To find which of 12 crystals of space group P-3m1 that contain oxygen reaches a band gap of 2.30 eV (within 0.10 eV), I ran LDA in GPAW on one candidate after another.

Earlier calculations give the formation energy of each candidate, listed in the table below.

| candidate | formation energy (eV/atom) |
|---|---|
| LaSc2BiO6 | −3.18 |
| AlGaCu2O4 | −1.95 |
| Sc2GaInO6 | −2.82 |
| Ba2SrTi3O9 | −3.49 |
| In2Ge2O5 | −1.32 |
| Al2Ge2O5 | −2.06 |
| LaYSc2O6 | −3.84 |
| Sr3HfTi2O9 | −3.58 |
| Ga2Ge2O5 | −1.46 |
| Au2SnPbO4 | −0.83 |
| LaLu2YO6 | −3.80 |
| Na3TaSb2O9 | −2.22 |

I chose the next candidate using a trend from earlier results: for crystals of space group P-3m1 that contain oxygen, a higher formation energy mostly means a smaller band gap.

1. First I calculated LaLu2YO6 and got 3.14 eV.
2. Since the value is too high, the next choice is Sc2GaInO6, whose formation energy is higher at −2.82 eV/atom. The result is 2.33 eV.

So this is the crystal I was looking for.